Finding the biaxial strain in the (0001) plane at which Se (P3_221) reaches a target strain normal to the plane

Which biaxial strain in the (0001) plane gives Se (P3_221) a strain normal to the plane of 0.483 %, within 0.100 %? Runs with PBEsol+D3 in SIESTA are carried out until this is settled. Only the settings -1.6, -0.8, +0.8 and +1.6 % can be used in the calculations.

A first calculation is made at -1.6 %. The result is 1.146 %.

The value obtained so far is too high. Since a crystal that is stretched in a plane usually gets thinner across it, the next run uses +0.8 %, which gives -0.574 %.

According to a straight line through the last two points, the target lies at roughly -0.67 %. At -0.8 %, the nearest available setting, the value is 0.546 %.

The result falls within the tolerance, and the search stops after three runs.